Using GFN1-xTB in tblite, we look for the biaxial strain in the (001) plane at which the density of GaAs (zinc blende) equals 4.97 g/cm³ to within 0.01 g/cm³. The choice is limited to -1.2, 0, +1.2 and +2.4 %. Runs at other settings are not possible.

Our starting point is 0 %, which gives 4.99 g/cm³. The result so far is too high, and stretching a crystal usually lowers its density. On that basis the search continues with +2.4 %, which returns 4.88 g/cm³.

Since the results at 0 % and +2.4 % bracket the target, the next run is at +1.2 %, between the two. This gives 4.93 g/cm³. Settings 0 % and +1.2 % bracket the target of 4.97 g/cm³, but neither result lies within the tolerance, and there is no available setting between them. The best we can report is 0 %, which gave 4.99 g/cm³. Linear interpolation between the two places the target at about +0.4 %.